The goal is a density of 10.8 g/cm³, within 0.3 g/cm³, among 16 crystals of space group C2. Each candidate is calculated in turn, using MACE-MPA-0 in MACE 0.3.16.

For guidance, the known mean atomic mass of every candidate is listed here.

| candidate | mean atomic mass (u) |
|---|---|
| AlGa2SbAs2 | 73 |
| Ta3SiGe5 | 104 |
| Pd5PtC2 | 94 |
| LiAlAs2O7 | 27 |
| AlGaInSb2As | 88 |
| YSc3AlGaN6 | 34 |
| YSc2AlGaInN6 | 40 |
| Cu4AgSn | 80 |
| CdSi2SnO7 | 36 |
| Al2In2S5O | 46 |
| Li2TaNbO6 | 38 |
| AuPdSn6Bi2 | 143 |
| Zr6SiGeO16 | 38 |
| YSc4GaN6 | 35 |
| Ti2SiO6 | 24 |
| Si3CO8 | 19 |

Earlier results for crystals of space group C2 show that those with a higher mean atomic mass mostly have a higher density. This guides the choice of candidates.

A first run on Zr6SiGeO16 yields 5.5 g/cm³. The value lies below the target. Next is Ta3SiGe5, whose mean atomic mass of 104 u is higher, and it gives 10.9 g/cm³. This crystal is the one sought, so the search ends after two runs.